At which pressure does the effective electron mass of H7C11N (P2_1/c) reach 1.353 mₑ, within 0.020 mₑ? Calculations with optB86b-vdW in VASP answer this. Structure relaxation was done with HSE06+D3 prior to the calculations listed here. The data set covers 0, 1, 2 and 4 GPa and no other settings.

The first run, at 0 GPa, gives 1.640 mₑ. At the end setting of the first run, the value was too high. So the search can only move one way. 2 GPa comes next, with a result of 1.356 mₑ. The result is within the tolerance, so no further run is needed.